Selecting from crystals with the antifluorite structure by maximum zone-centre phonon frequency without LO shift

The question is this. Which of 10 crystals with the antifluorite structure has a maximum zone-centre phonon frequency without LO shift of 282.7 cm⁻¹, within 10.0 cm⁻¹? The maximum zone-centre phonon frequency without LO shift is calculated for one candidate at a time, with PBEsol in Quantum ESPRESSO.

Earlier calculations give the bulk modulus for every candidate. The following table lists them.

| candidate | bulk modulus (GPa) |
|---|---|
| Be2B | 149 |
| In2Sn | 43 |
| K2S | 21 |
| Al2Co | 126 |
| Ti2Ni | 130 |
| Mg2C | 95 |
| Al2Pd | 120 |
| In2Pd | 92 |
| Al2Ru | 135 |
| Na2O | 49 |

Earlier results suggest a rule that holds for crystals with the antifluorite structure. Where the bulk modulus is higher, the maximum zone-centre phonon frequency without LO shift is mostly higher as well. We follow this rule in choosing candidates.

First, Al2Co is calculated. Its maximum zone-centre phonon frequency without LO shift is 332.9 cm⁻¹. This is too high. The next candidate should have a lower bulk modulus. We take Al2Pd, with a bulk modulus of 120 GPa. It gives 283.3 cm⁻¹. This is the crystal we were looking for.